**Finding a crystal with a wanted maximum lasting d-shell moment among crystals of two elements**

Among 13 crystals of two elements, which has a maximum lasting d-shell moment of 0.200 μB? We accept a deviation of 0.010 μB. The maximum lasting d-shell moment comes from PBEsol+DMFT calculations in w2dynamics 1.1.5 on the bands of Quantum ESPRESSO 7.5, one candidate at a time. r2SCAN was used for the relaxation that preceded these calculations. DMFT describes the paramagnet at 600 K. The table below shows the maximum instantaneous d-shell moment of each candidate, as found in earlier calculations.

```
candidate,max. instantaneous moment of a d shell (μB)
InMo (P4/nmm),1.764
MnAu3 (Cu3Au type),4.006
NbSi2 (Cmcm),1.705
Pd4Mo (I4/m),1.900
RhRu (WC type),1.617
PtRh2 (Immm),1.313
In3Rh2 (P-3m1),1.134
Pt3Rh (Cu3Au type),1.303
MoS2 (rutile),1.797
Ti3Si2 (P4/mbm),1.648
Pd3Pt (P-6m2),0.735
IrRu (C2/m),1.579
Al5Ni (I4/mcm),0.969
```

Among crystals of two elements, those with a larger maximum instantaneous d-shell moment mostly have a larger maximum lasting d-shell moment, according to earlier results. The search follows this. We start with PtRh2, which gives 0.164 μB. Since the value is too low, the next candidate has a larger maximum instantaneous d-shell moment. That is IrRu, with 1.579 μB. Its result is 0.111 μB. IrRu breaks the rule, since its result moved away from the target. The maximum instantaneous d-shell moment alone does not decide. We continue. Since the value is too low, the next candidate has a larger maximum instantaneous d-shell moment. That is Ti3Si2, with 1.648 μB. Its result is 0.195 μB. The target was 0.200 μB, and this crystal meets it. We stop after three runs.